### Zr2I3Br3 (Pm): adjusting the pressure to set the volume per atom

To find the pressure at which Zr2I3Br3 (Pm) has a volume per atom of 30.565 Å³ (within 0.100 Å³), I ran LDA calculations in CP2K. Runs are restricted to the following settings: 0, 0.5, 1 and 1.5 GPa.

A first calculation at 0 GPa returns 32.105 Å³. So far the value is too high. The next setting follows from the fact that pressure lowers the volume per atom, which points to 0.5 GPa. Its result is 31.215 Å³. A linear estimate from the last two points puts the target near 0.87 GPa. The closest setting that can be run is 1 GPa, and it gives 30.534 Å³. The value is acceptably close to 30.565 Å³, so no further runs are needed.